Ionisation energy among films with (110) faces

The question was which of 11 films with (110) faces had an ionisation energy of 4.455 eV, within 0.100 eV. The ionisation energy was calculated for one candidate at a time with PBE in CP2K 2026.2. All crystals were taken in structures that had already been relaxed with LDA. Values of band gap from earlier calculations were available for all candidates and are given below.

```json
[
  {"candidate": "GaCuSe2(110)", "crystal structure": "I-42d", "film": "3.9 Å", "band gap (eV)": 1.93},
  {"candidate": "TiO2(110)", "crystal structure": "P4_2/mnm", "film": "16.1 Å", "band gap (eV)": 1.73},
  {"candidate": "ZrSiO4(110)", "crystal structure": "I4_1/amd", "film": "4.6 Å", "band gap (eV)": 4.04},
  {"candidate": "YScAl2N4(110)", "crystal structure": "–", "film": "8 Å, Y at the surface", "band gap (eV)": 0.30},
  {"candidate": "GaSb(110)", "crystal structure": "zinc blende", "film": "8.6 Å", "band gap (eV)": 0.57},
  {"candidate": "ZnGeAs2(110)", "crystal structure": "I-42d", "film": "7.9 Å", "band gap (eV)": 0.37},
  {"candidate": "ZnSe(110)", "crystal structure": "zinc blende", "film": "11.8 Å", "band gap (eV)": 1.88},
  {"candidate": "IrSbS(110)", "crystal structure": "Pmn2_1", "film": "12.1 Å", "band gap (eV)": 0.37},
  {"candidate": "In2SbP(110)", "crystal structure": "–", "film": "9 Å, P at the surface", "band gap (eV)": 0.58},
  {"candidate": "InSb(110)", "crystal structure": "zinc blende", "film": "13.7 Å", "band gap (eV)": 0.64},
  {"candidate": "Ge(110)", "crystal structure": "Ia-3", "film": "4.9 Å, H-capped", "band gap (eV)": 1.48}
]
```

In earlier results for films with (110) faces, those with a larger band gap tended to have a higher ionisation energy. Candidates were chosen with this in mind. For the first candidate, TiO2(110), the result was 7.270 eV. Since the value exceeded the target, the next candidate was YScAl2N4(110), with a smaller band gap of 0.30 eV. Its result was 1.798 eV. The straight line through the last two points reached the target at a band gap near 0.99 eV. The next candidate was therefore InSb(110), whose band gap is 0.64 eV. It gave 4.434 eV. The crystal therefore met the requirement, and the search stopped here.